In this example, runs with PBEsol in VASP 6.6.1 are made at different settings of pressure until the volume per atom of Zn3AlInO6 (R3m) lies within 0.030 Å³ of 11.462 Å³. Runs can be carried out at 0, 3, 6 and 9 GPa, and at no other setting.

The first run, at 9 GPa, gives 11.247 Å³.

Result so far: too low. Physical basis for the next step: pressure lowers the volume per atom. Next setting: 6 GPa, giving 11.454 Å³.

The result lies within the tolerance of the target value, and the search stops after two runs.